The goal is the biaxial strain in the (100) plane that brings the volume per atom of Ta4Co7Cu (C2/m) to 12.19 Å³, within 0.02 Å³. We calculate with AM05 in SIESTA. The data set contains runs at -1, -0.5, 0, +0.5 and +1 % only.

A first run at +0.5 % returns 12.36 Å³.

So far the result is too high. Because stretching a crystal usually gives it more volume, the next run uses 0 % and obtains 12.28 Å³.

From a linear estimate through the last two points, the target lies near -0.56 %. We take -0.5 %, the nearest setting, and get 12.20 Å³.

That matches the target of 12.19 Å³ within the tolerance, and the search ends after three runs.